# Finding a chosen maximum zone-centre phonon frequency without LO shift among crystals with the cubic perovskite structure

Using VASP 6.6.1 with r2SCAN, candidates among 8 crystals with the cubic perovskite structure are calculated one by one until one has a maximum zone-centre phonon frequency without LO shift of 662.2 cm⁻¹, within 10.0 cm⁻¹. The table below gives the bulk modulus of the candidates as found in earlier calculations.

| candidate | bulk modulus (GPa) |
|---|---|
| KCaF3 | 55.4 |
| CaTlF3 | 59.0 |
| RbCaF3 | 55.7 |
| CsCaF3 | 55.8 |
| SrMoO3 | 200.4 |
| CsGeBr3 | 25.9 |
| BaWO3 | 205.6 |
| SrWO3 | 211.8 |

Guide for the choice: in earlier results for crystals with the cubic perovskite structure, bulk modulus and maximum zone-centre phonon frequency without LO shift mostly rise together. Starting with CsGeBr3, the maximum zone-centre phonon frequency without LO shift comes out at 83.5 cm⁻¹. The result lies below the target. The next candidate therefore has a higher bulk modulus: SrWO3, at 211.8 GPa, which gives 663.2 cm⁻¹. This crystal fits the target, and the search ends after two runs.